Our aim is to tune the strain along [1-100] under uniaxial stress until the density of states near the Fermi level of Cr2GaC (P6_3/mmc) equals 0.785 states/eV per atom within 0.005 states/eV per atom, with every step computed using PBEsol in SIESTA. In answering it, we can draw only on calculations at -3, -1.5, 0, +1.5 and +3 %, the settings at which runs are possible.

A first calculation at 0 % returns 0.814 states/eV per atom. So far the value is above the target. To learn which way to go, we make a second run at +1.5 %, and it returns 0.846 states/eV per atom.

A straight line through the last two runs reaches the target at about -1.4 %. The nearest available setting is -1.5 %, and there the result is 0.787 states/eV per atom. That is within the tolerance around the target of 0.785 states/eV per atom, which brings the search to an end.